Task: set the strain along [001] under uniaxial stress so that the density of MnCo4Ni3 (P-4m2) is 8.65 g/cm³, within 0.01 g/cm³. Method: MEAM. Program: LAMMPS 22 Jul 2025. Runs are possible only at -2, -1, 0, +1 and +2 %.

Run 1 is at −1 %. It gives 8.73 g/cm³.

The value is too high. We know that stretching a crystal usually lowers its density. So we move to +1 %. The result is 8.68 g/cm³.

A straight line through the last two runs reaches the target at about +2.2 %. The nearest available setting is +2 %. It gives 8.65 g/cm³.

This is within the tolerance. The search ends.